**Tuning the electron affinity of MgF2 (rutile) by thickness of a film with (100) faces**

The electron affinity of MgF2 (rutile) is to reach 2.76 eV, within 0.01 eV, by a suitable choice of thickness of a film with (100) faces. Calculations with PBEsol+D3 in SIESTA find it. Runs are possible only at 4.7, 7, 9.4 and 11.7 Å.

Start at 9.4 Å: the result is 2.91 eV. One run above the target fixes no direction, so a second is made at 11.7 Å, giving 2.93 eV. The last step went the wrong way, so the next run is at 7 Å, on the other side. It gives 2.86 eV. The last step went the right way but not far enough, so the next run is at 4.7 Å, further on. It gives 2.75 eV. This is within the tolerance, and the search stops here, after four runs.

The following table summarizes every run described above, in order.

| thickness (Å) | electron affinity (eV) |
|---|---|
| 9.4 | 2.91 |
| 11.7 | 2.93 |
| 7 | 2.86 |
| 4.7 | 2.75 |